Adjusting the share of Ge replaced by Si to reach a set mean nearest-neighbour distance in Pt2Ge (P-62m)

The share of Ge replaced by Si at which the mean nearest-neighbour distance of Pt2Ge (P-62m) attains 2.477 Å, within 0.003 Å, was located by means of r2SCAN calculations in VASP 6.6.1. Runs are available at 0, 33.3, 66.7 and 100 % and at no other settings.

We began at 100 %, which yielded 2.412 Å.
An extreme setting was used for the first run, and its value fell short of the target. The remaining candidates therefore all lay to one side of it. Moving to 66.7 % gave 2.456 Å.
As the shift was in the right sense but too small, the search continued to 33.3 %, where the value was 2.465 Å.
Since the step did not go far enough, the next point was taken beyond it, at 0 %, giving 2.479 Å.
With this value inside the tolerance, the search was concluded.